Among 17 point defects in crystals that contain cadmium, we look for a crystal whose change in volume per atom equals 0.86 % within 0.20 %. Each candidate is calculated in turn with LDA in SIESTA 5.4.2.

Earlier calculations provide the distance to the site's neighbours for every candidate, as the following table shows.

| candidate | crystal structure | defect | mean distance to neighbours (Å) |
|---|---|---|---|
| CdSn5O6 | Pmm2 | N-doped, cell of 24 atoms | 2.1977 |
| CdPbI4 | P3m1 | In-doped, cell of 24 atoms | 3.0995 |
| CdTe | R3m | 6.25% Cl, +1% biaxial strain in the (111) plane | 2.7750 |
| Cd4PbSe5 | Imm2 | 12.5% Al | 2.4041 |
| ZnCdTe2 | P-4m2 | 12.5% Bi | 3.0240 |
| Cd5Se2S3 | R3m | 16.7% Cl | 2.7298 |
| Zn3CdSe2S2 | P3m1 | 16.7% In | 2.7123 |
| CdHgTeS | R3m | Ag-doped, cell of 28 atoms | 2.6311 |
| Mg3ZnCd2Se6 | Cm | 8.33% P | 2.4671 |
| ZnIn4CdO8 | F-43m | 12.5% N | 2.1471 |
| Cd3TeSeS | P3m1 | Sb-doped, −1.5% biaxial strain in the (0001) plane, cell of 24 atoms | 2.7095 |
| Cd2SeS | P3m1 | In-doped, −2.4% biaxial strain in the (0001) plane, cell of 36 atoms | 2.6177 |
| MgCdI2Br2 | Pmm2 | Se-doped, cell of 24 atoms | 2.5587 |
| CdS | rock salt | 6.25% Sb | 2.7044 |
| CdCu2SnTe4 | I-42m | Ag-doped, cell of 32 atoms | 2.7099 |
| CdAs2 | I4_122 | Au-doped, cell of 24 atoms | 2.5799 |
| HgCdTe2 | R3m | Li-doped, cell of 28 atoms | 2.6582 |

We rely on earlier results for point defects in crystals that contain cadmium, in which a larger distance to the site's neighbours mostly accompanies a larger change in volume per atom, to select among the candidates.

1. We start with N-doped CdSn5O6, whose change in volume per atom comes out at 1.30 %.
2. Since the result is too high, the next candidate has a smaller distance to the site's neighbours. For ZnIn4CdO8 with 12.5% N (2.1471 Å), we obtain 0.77 %.

The result identifies this crystal as the one sought.